The goal is a density of 7.49 g/cm³, with a tolerance of 0.20 g/cm³. We go through 10 crystals of space group Cmmm that contain ruthenium one at a time and calculate the density with r2SCAN in the unnamed plane-wave code.

For all candidates, the mean atomic mass is available beforehand, as listed below.

| candidate | mean atomic mass (u) |
|---|---|
| TiAl5Ru6 | 66 |
| Al3PtRu2 | 80 |
| Al3CoRu2 | 57 |
| Al7Ru | 36 |
| TiNbRu2O8 | 39 |
| RuW | 142 |
| Pd2Ru3Si3Ge2 | 75 |
| Al3CuRu2 | 58 |
| Ni3RuSi8 | 42 |
| CuRuMo2 | 89 |

The choice follows a trend in earlier results for crystals of space group Cmmm that contain ruthenium: where the mean atomic mass is higher, the density is mostly higher as well.

First, we calculate Al3PtRu2 and obtain 9.82 g/cm³.

This is too high, so the next candidate has a lower mean atomic mass: Al3CuRu2, at 58 u. It gives 7.32 g/cm³.

With this result, the crystal matches the target, and the search finishes.